Adjusting thickness of a hydrogen-capped film with (110) faces in SiGe (zinc blende) until the ionisation energy matches the target

Goal: an ionisation energy of 4.73 eV for SiGe (zinc blende), within 0.02 eV, by tuning the thickness of a hydrogen-capped film with (110) faces. Calculations: HSE06@PBE in GPAW. I used structures relaxed beforehand with PBEsol. For this, I am restricted to runs at 3.9, 7.9, 11.8 and 15.7 Å.

Starting at 3.9 Å, I get 5.36 eV.

My starting point was already at the end of the range, and the result there was too high. That leaves only one direction to go, so the next run was 11.8 Å, which gave 4.79 eV.

Still short of the target after a step the right way. I tried 15.7 Å, further on: 4.74 eV.

Close enough to 4.73 eV. Search done.

I list every run so far below, in the order in which it was made.

```
thickness (Å)  ionisation energy (eV)
3.9                              5.36
11.8                             4.79
15.7                             4.74
```